Calculations with r2SCAN+D3(BJ) in GPAW were used to find the biaxial strain in the (0001) plane at which Mo2Se3S (P3m1) has a density of 6.56 g/cm³, within 0.02 g/cm³. Only the settings -1, 0, +1 and +2 % can be computed.

We started at +2 % and obtained 6.27 g/cm³. So far the result is too low. It is known that stretching a crystal usually lowers its density. The search therefore moves to +1 %. There the value is 6.37 g/cm³. Drawing a straight line through the last two results gives about −0.9 % for the target. The closest setting available, −1 %, gave 6.57 g/cm³. This lies within the tolerance of the target value. No further runs are needed.